Calculations with PBE in VASP are used to find the shear strain between [1-100] and [0001] at which the minimum direct gap of SiC (R3m) equals 2.66 eV to within 0.01 eV. Runs can only be made at the following settings: 0, +1.5, +3 and +4.5 %.

Run 1 at 0 %: 2.82 eV. Setting +3 % was chosen next. The first run, at the end of the available range, had given a value above the target, which leaves only settings on one side. The run with +3 % gives 2.72 eV.

A straight line through the two latest points meets the target near +4.8 %, so +4.5 % is chosen. Result: 2.66 eV. The search ends here, since the result is close enough to the target. Total: three runs.

Below is the complete list of runs, in the order in which they were performed.

```
strain (%)  minimum direct gap (eV)
0                              2.82
3                              2.72
4.5                            2.66
```